Using PBEsol in the unnamed plane-wave code, runs on BAs (zinc blende) are made at several values of pressure until the shortest interatomic distance comes to 2.056 Å, within 0.002 Å. It should be recorded that runs were possible at -2, -1, 0, 0.9, 2.1, 4.5, 9, 15, 22.5 and 30 GPa and at no other settings.

The series began at 30 GPa, with a result of 1.960 Å. Since the value so far is too low and pressure usually brings the atoms closer together, the search continued with 2.1 GPa. This run gave 2.055 Å. The target is reached at 2.1 GPa, with 2.055 Å, after two runs.